The question is which of 10 crystals of four elements has an effective electron mass of 0.68 mₑ, to within 0.02 mₑ. To answer it, we calculate the effective electron mass candidate by candidate, using r2SCAN in GPAW 26.7.0. Before these calculations, the crystal structures had been relaxed with a different method, PBE. Each candidate's band gap is known from earlier calculations, as shown in this table:

| candidate | band gap (eV) |
|---|---|
| Al3In3As4P2 (C222) | 1.290 |
| La2YScO6 (P-3m1) | 2.232 |
| Si2GeSnO8 (P1) | 3.579 |
| ZnPbSeS (P3m1) | 1.133 |
| NaLiTa2O6 (R3) | 3.793 |
| Ba3Ti2PbO9 (Amm2) | 1.571 |
| CsTlIBr (P4/mmm) | 3.133 |
| LiScAs2O7 (C2) | 4.171 |
| Cs2NaBiF6 (Fm-3m) | 5.495 |
| KLiTa2O6 (R3) | 3.144 |

Earlier results tell us something useful about crystals of four elements: when the band gap is larger, the effective electron mass is mostly larger as well. This guides which candidate we pick.

For CsTlIBr, the first one we try, the effective electron mass is 0.49 mₑ. That is too low, so next we try a crystal with a larger band gap: KLiTa2O6, whose band gap is 3.144 eV. It gives 0.68 mₑ. This crystal matches the target of 0.68 mₑ, so we are done after two runs.